## Finding the biaxial strain in its plane that gives Ge2SeS (single layer) a chosen minimum direct gap

Calculations with optB88-vdW in SIESTA 5.4.2 are used to find the biaxial strain in its plane at which Ge2SeS (single layer) has a minimum direct gap of 1.64 eV, to within 0.01 eV. The crystal structures had been relaxed with PBE before these calculations. At settings other than -1, 0, +1 and +2 %, no runs could be done.

Starting at +1 % gives a value of 1.60 eV. The value is too low. Since a single run does not show the direction, a second run follows at +2 %, giving 1.64 eV. With 1.64 eV at +2 %, the target is met after two runs.